Using PySCF 2.15.1 at the RPBE level, we search for the biaxial strain in its plane at which the band gap of Bi4Te3Se3 (single layer) equals 0.798 eV within 0.010 eV. Structural relaxation preceded the present calculations and was carried out with PBE. The available runs are restricted to settings of 0, +0.75, +1.5 and +2.25 %.

A first calculation is made at +1.5 %, giving 0.645 eV. This value is too low, and since a single run does not indicate the direction of change, a second run is made at +2.25 %. It gives 0.575 eV. A straight line through the last two runs reaches the target at approximately −0.14 %. The nearest available setting, 0 %, gives 0.792 eV. The target is thus met at 0 %, where the value is 0.792 eV. In total, three runs were needed.